Which of 10 crystals of space group I-4m2 has a Young's modulus of 69.23 GPa, within 6.00 GPa? The Young's modulus is calculated for one candidate at a time with MACE-MPA-0 in MACE.

For each candidate, the table lists the volume per atom obtained in earlier calculations.

```
candidate   volume per atom (Å³)
Ga5AsP2N2                   17.4
YScIn2N4                    13.1
NbSi2BiO8                   12.0
YTaGe2O8                    12.3
YTaSi2O8                    11.4
ZrHfSiSnO8                  12.5
Al3AsP2                     21.5
Ga2BSbAs2                   21.6
TaAl2Ni                     14.8
SrMnCoAs2                   18.9
```

For crystals of space group I-4m2, earlier results suggest that the volume per atom and the Young's modulus mostly move in opposite directions. Candidates with a larger volume per atom are therefore expected to have a lower Young's modulus.

We start with NbSi2BiO8. Its Young's modulus comes out as 165.73 GPa.

Because the last result exceeds the target, SrMnCoAs2 is taken next for its larger volume per atom of 18.9 Å³. Its result is 78.62 GPa.

The result lies above the target, which points to a larger volume per atom. The next candidate is Al3AsP2, with 21.5 Å³, and it gives 109.67 GPa.

The result for Al3AsP2 moved away from the target, against the rule of thumb, so the volume per atom is not all that counts. The search continues. Since the value is too high, the next crystal should have a larger volume per atom. The choice is Ga2BSbAs2, at 21.6 Å³, and it yields 68.07 GPa.

This crystal is the one that was looked for, so the search ends here.